## The effective hole mass of crystals that contain sodium: finding a suitable crystal

Our task is to find, among 10 crystals that contain sodium, a crystal whose effective hole mass equals 0.61 mₑ within 0.10 mₑ. Calculations with PBE in GPAW are carried out for one candidate at a time. The crystal structures used here had previously been relaxed with PBEsol. The table below lists the minimum direct gap of the candidates, as obtained in earlier calculations.

```
candidate   structure  minimum direct gap (eV)
NaNbSe2      P6_3/mmc                    1.249
Na2NbBiO6          R3                    1.638
NaAgCl2         P-3m1                    1.622
NaScTi2O6      P4/mmm                    1.969
NaLiNb2O6          R3                    3.191
CsNaPb2Br6     P4/mmm                    1.517
CsNaPb2I6      P4/mmm                    1.234
NaBiTe2           R3m                    1.188
Na5InSe2S2       P2_1                    1.796
CsNaPb2Cl6     P4/mmm                    1.929
```

The choice is guided by a tendency seen in earlier results for crystals that contain sodium: a larger minimum direct gap mostly goes with a larger effective hole mass.

Starting with CsNaPb2Br6, we obtain 0.15 mₑ.

The value lies below the target, which points to a crystal with a larger minimum direct gap. For Na5InSe2S2, with 1.796 eV, the result is 0.59 mₑ.

The result matches the target of 0.61 mₑ within the tolerance, so this is the crystal we were looking for.